# Finding a chosen formation energy among crystals that contain hafnium

Target: a formation energy of −0.6695 eV/atom, within 0.1000 eV/atom, for one of 13 crystals that contain hafnium. Calculations are done one at a time with PBEsol in the unnamed plane-wave code.

Earlier calculations give the mean nearest-neighbour distance of each candidate:

\begin{tabular}{lrr}
\hline
candidate & structure & mean nearest-neighbour distance (Å) \\
\hline
Hf2TiO6 & P-3m1 & 2.105 \\
Zr2HfWO8 & P-4m2 & 2.084 \\
HfW2SnTe8 & C2/m & 2.756 \\
Zr3HfSi4 & Pmmm & 2.729 \\
ZrHf2Pb3O9 & Cm & 2.106 \\
ZrHfSn2O6 & R3m & 2.060 \\
Hf2PC & R3m & 2.237 \\
HfTa3Nb2N6 & P3m1 & 2.188 \\
KHf2FeO6 & Amm2 & 2.062 \\
HfZnCu2S4 & I-42m & 2.300 \\
HfO2 & P4\_2/nmc & 2.061 \\
HfSnS4 & P2\_1/m & 2.561 \\
ZrHfN2 & P6\_3/mmc & 2.243 \\
\hline
\end{tabular}

Choice of candidate uses a trend from earlier results: among crystals that contain hafnium, those with a larger mean nearest-neighbour distance mostly have a higher formation energy.

Beginning with HfW2SnTe8 gives −0.1421 eV/atom.

The result is above target. Next comes HfSnS4, whose mean nearest-neighbour distance is smaller at 2.561 Å, and it gives −0.8926 eV/atom.

The result is below target. Next comes Zr3HfSi4, whose mean nearest-neighbour distance is larger at 2.729 Å, and it gives −0.6159 eV/atom.

Match found. The search ends with this crystal.